**Selection from crystals of space group P-42m that contain oxygen by minimum direct gap**

Calculations with PBE in VASP 6.6.1 were performed for one candidate at a time, to identify which of 10 crystals of space group P-42m that contain oxygen has a minimum direct gap of 1.9 eV within 0.1 eV.

Earlier calculations give the following values of the formation energy for the candidates.

```
candidate,formation energy (eV/atom)
NaLaTi4Pb2O12,-2.6729
ZrHf2TiO8,-3.3731
Zr2HfTiO8,-3.3510
LiAgO,-0.9063
NaAgO,-0.6378
NaCa2LaTi4O12,-3.0966
Zr2HfGeO8,-3.0253
ZrTiGe2O8,-2.2409
Hf2TiSnO8,-2.8819
Zr3HfO8,-3.4451
```

For crystals of space group P-42m that contain oxygen, earlier results indicate that the minimum direct gap tends to be smaller when the formation energy is higher. This was used to select the next candidate. First, NaAgO was calculated. The result is 0.7 eV. To raise the result, a candidate with a lower formation energy was selected: ZrTiGe2O8, with -2.2409 eV/atom. It gives 1.5 eV. Linear estimate: a formation energy of about -3.0424 eV/atom. Nearest remaining candidate: Zr2HfGeO8, with -3.0253 eV/atom. Result: 3.8 eV. From a straight line through the previous two results, the target corresponds to a formation energy of about -2.3773 eV/atom. NaLaTi4Pb2O12, at -2.6729 eV/atom, is nearest among those left. Its result is 1.8 eV. This crystal meets the criterion, and the search stops here.